## Which biaxial strain in the (11-20) plane gives KTiS2 (R-3m) the wanted volume per atom

At what biaxial strain in the (11-20) plane does the volume per atom of KTiS2 (R-3m) come to 20.192 Å³ within 0.080 Å³? I determined this with MACE-MPA-0 calculations in MACE 0.3.16. The available runs cover -3, -1.5, 0, +1.5 and +3 % and nothing in between.

The first run, at 0 %, gives 20.962 Å³. With the value too high, I used what is known from physics: stretching a crystal usually gives it more volume. That pointed me to −1.5 %, and the run gave 20.561 Å³. The linear estimate from the last two points is −2.9 %. I take −3 % as the nearest available setting. It gives 20.192 Å³. This lies close enough to the target of 20.192 Å³, and I stopped after three runs.